The question is which of 8 films with (10-10) faces has an ionisation energy of 5.01 eV, within 0.03 eV. The ionisation energy is calculated for one candidate at a time with PW91 in GPAW. All calculations start from structures previously relaxed with PBE.

Each candidate's band gap, known from earlier calculations, appears in the following table.

| candidate | crystal structure | film | band gap (eV) |
|---|---|---|---|
| Al4InN5(10-10) | – | 14 Å, In at the surface | 0.7 |
| AlN(10-10) | – | 14 Å, Al at the surface | 2.7 |
| ZnTe(10-10) | wurtzite | 7.5 Å | 1.7 |
| MgTe(10-10) | wurtzite | 4.0 Å | 2.8 |
| CdZnS2(10-10) | P6_3mc | 3.5 Å | 2.1 |
| Al2GaB3P3N3(10-10) | P31m | 9.6 Å | 1.6 |
| CdTe(10-10) | wurtzite | 4.0 Å | 1.9 |
| Ga5InAs3P3(10-10) | P31m | 18.1 Å | 0.9 |

The choice draws on earlier results for films with (10-10) faces: those with a larger band gap mostly show a higher ionisation energy. The search opens with Al4InN5(10-10), which gives 4.74 eV. Too low. Next comes Ga5InAs3P3(10-10), whose band gap is larger, at 0.9 eV, and its result is 5.00 eV. Thus the crystal being looked for is found after two runs.